**Searching among films that contain oxygen for a prescribed work function**

We search 16 films that contain oxygen for one with a work function of 4.52 eV to within 0.10 eV, computing each candidate in turn with r2SCAN in the unnamed plane-wave code.

The table lists the mean nearest-neighbour distance for every candidate, taken from previous calculations.

| candidate | crystal structure | film | mean nearest-neighbour distance (Å) |
|---|---|---|---|
| ScWO4(010) | Cmmm | 6.9 Å | 1.97 |
| Ti2AlO5(001) | Cmcm | 19.3 Å | 1.86 |
| AlAgO2(10-10) | R-3m | 4.2 Å | 1.91 |
| ZrTi2O(100) | Cmmm | 4.7 Å | 2.14 |
| Sr2CuO3(001) | Immm | 6.3 Å | 2.14 |
| CsSeO4(001) | I4_1/amd | 7.3 Å | 1.88 |
| AlWO4(001) | P2_1/c | 10.0 Å | 1.85 |
| Ba2Sr2P2O(100) | I4/mmm | 7.2 Å | 2.76 |
| BaRu2O6(11-20) | P-31m | 7.9 Å | 1.93 |
| CrAg2O2(10-10) | P-3m1 | 10.1 Å | 2.04 |
| ZrTi2N2O(110) | I4mm | 6.6 Å | 2.08 |
| Ba6NO3F2(010) | C2/m | 5.9 Å | 2.58 |
| InMoO4(010) | Cmmm | 6.8 Å | 1.99 |
| HfNbO4(010) | Pmmn | 3.6 Å | 1.97 |
| MoGeO2(11-20) | R-3m | 4.2 Å | 2.05 |
| Sc6In2O(111) | Fm-3m | 15.4 Å | 2.43 |

Earlier results for films that contain oxygen show that a larger mean nearest-neighbour distance mostly goes with a smaller work function, which guides the choice of candidates.

The search begins with BaRu2O6(11-20). Its calculated work function is 5.04 eV.

To lower the result, the search moves to a larger mean nearest-neighbour distance with MoGeO2(11-20) (2.05 Å), which gives 3.80 eV.

The value is too low. Next comes ScWO4(010), with a smaller mean nearest-neighbour distance of 1.97 Å, giving 4.46 eV.

No further candidates need to be examined, since this crystal meets the tolerance.